### Finding the biaxial strain in the (0001) plane at which Re (hcp) reaches a target minimum optical phonon frequency

At which biaxial strain in the (0001) plane does the minimum optical phonon frequency of Re (hcp) reach 134.1 cm⁻¹, within 0.7 cm⁻¹? Calculations with EAM in LAMMPS 22 Jul 2025 should answer this. The available settings are -2.4, -1.2, 0, +1.2 and +2.4 %, and no others.

The search begins at 0 %, with a result of 126.9 cm⁻¹.

The value is below the target. To see which way the setting acts, we try +2.4 % and get 134.1 cm⁻¹. That matches 134.1 cm⁻¹ within the tolerance, so no more runs are needed.